The question is which of 11 films that contain scandium reaches a band gap of 1.67 eV within 0.10 eV. Each candidate gets its own PBEsol calculation in Quantum ESPRESSO 7.5. Below is the mean nearest-neighbour distance of each candidate, taken from earlier calculations.

```
candidate            crystal structure                     film  mean nearest-neighbour distance (Å)
YSc4N5(110)                       I4/m                   15.3 Å                                2.150
ScAlGaN3(010)                     Imm2                    6.5 Å                                2.073
ScTaPt2(010)                      Amm2                    7.3 Å                                2.646
Sc3Zr3Al2(111)                       –  10 Å, Zr at the surface                                2.961
Sc3C2F(11-20)                    P-3m1                    8.3 Å                                2.157
ScAl5N6(010)                      C2/m                    8.8 Å                                1.957
ScGaInN3(11-20)                   P3m1                    4.8 Å                                2.069
ScNbO4(100)                     Pmn2_1                    6.8 Å                                1.892
Sc2Al5In3N10(11-20)                  –   8 Å, Sc at the surface                                1.918
Sc2O3(100)                        C2/m                   10.8 Å                                2.053
ScGaO3(10-10)                 P6_3/mmc                   11.4 Å                                1.969
```

Earlier results for films that contain scandium show that those with a larger mean nearest-neighbour distance mostly have a smaller band gap. I use this to guide the choice.

1. The first candidate is ScGaO3(10-10), and its band gap comes out as 1.39 eV.
2. The value falls short, so the next candidate is ScNbO4(100), with the smaller mean nearest-neighbour distance of 1.892 Å. I get 2.44 eV.
3. The last two results define a straight line that reaches the target at a mean nearest-neighbour distance of about 1.948 Å. Of the candidates not yet calculated, ScAl5N6(010) (1.957 Å) is closest, and its result is 0.71 eV.
4. Drawing a straight line through the two most recent results, the target corresponds to a mean nearest-neighbour distance of roughly 1.921 Å. Of the candidates left, Sc2Al5In3N10(11-20) (1.918 Å) is nearest, and its result is 1.69 eV.

The result is close enough to 1.67 eV, which makes this the crystal I was after.